### Finding the pressure that gives Al2PN (P3m1) the wanted density

This search looks for the pressure that brings the density of Al2PN (P3m1) to 2.865 g/cm³, within 0.008 g/cm³, using r2SCANh in VASP. The settings open to us are limited to 0, 2.5, 5 and 7.5 GPa.

First run at 0 GPa gives 2.764 g/cm³. Next run: 2.5 GPa, chosen because the value is too low and pressure raises the density. It gives 2.818 g/cm³.

A linear estimate from the last two runs points to about 4.7 GPa. The closest available setting, 5 GPa, gives 2.869 g/cm³. Close enough to 2.865 g/cm³, and the search stops here.